## Finding the right thickness of a film with (010) faces for a target density of states near the Fermi level of Zr2HfTiN2 (Amm2)

The question here: at what thickness of a film with (010) faces does the density of states near the Fermi level of Zr2HfTiN2 (Amm2) reach 0.80 states/eV per atom, within 0.01 states/eV per atom? We answer it with vdW-DF-C09 calculations in SIESTA. The crystal structures had been relaxed beforehand, using PBE. Calculations can be done at 3.8, 7.7, 11.5 and 15.4 Å and at no other settings.

At 7.7 Å, the first result is 0.88 states/eV per atom. Too high so far. A second run at 15.4 Å, to learn the direction, gives 0.74 states/eV per atom. Between 7.7 Å and 15.4 Å lies the answer, so we go to 11.5 Å next. The result is 0.80 states/eV per atom. This lands close enough to 0.80 states/eV per atom, and we stop.

For reference, every run from this section is collected in the following table, from first to last.

```
thickness (Å)  DOS within 0.2 eV of the Fermi level (states/eV per atom)
7.7                                                                 0.88
15.4                                                                0.74
11.5                                                                0.80
```